The target is a formation energy of -0.3792 eV/atom, within 0.0800 eV/atom. The candidates are 13 crystals that contain calcium. They are calculated one after the other with MACE-MPA-0 in MACE.

We start from earlier calculations of the volume per atom. The table gives it for every candidate.

| candidate | structure | volume per atom (Å³) |
|---|---|---|
| Ba3CaZn2N4 | Amm2 | 21.6 |
| Ba3CaP2O | P4/mmm | 34.7 |
| CaSi2 | R-3m | 22.0 |
| CaZnCd2O4 | Cm | 15.9 |
| Ca3GaO | Pm-3m | 22.2 |
| Ca8ZnCdO10 | R-3m | 13.6 |
| BaCaAl8 | Cmmm | 22.4 |
| Ca3Zn4As4 | Immm | 21.2 |
| CaMg4Sc | P-6m2 | 25.9 |
| Ca2CuO3 | Immm | 12.9 |
| CaFe2P2 | I4/mmm | 14.8 |
| CaRu2AsP | I4mm | 17.3 |
| Ca3BiAs2P | P-6m2 | 35.9 |

We rely on a trend seen in crystals that contain calcium. There, the formation energy is mostly higher when the volume per atom is larger. The trend applies only to crystals that contain calcium.

First comes CaMg4Sc. The calculated formation energy is -0.0255 eV/atom. The result is above the target, so we pick a crystal with a smaller volume per atom. This is BaCaAl8, with 22.4 Å³. It yields -0.2077 eV/atom. A straight line through the two latest results hits the target at a volume per atom of roughly 19.1 Å³. The best match left is CaRu2AsP with 17.3 Å³. Its value is -0.7986 eV/atom. A straight line through the last two results puts the target at a volume per atom of about 20.9 Å³. Of the remaining candidates, Ca3Zn4As4 comes nearest, at 21.2 Å³. It gives -0.6003 eV/atom. Below target. We move to a larger volume per atom and calculate CaSi2, at 22.0 Å³. This gives -0.4055 eV/atom. This crystal is the one we were looking for. The search ends after five runs.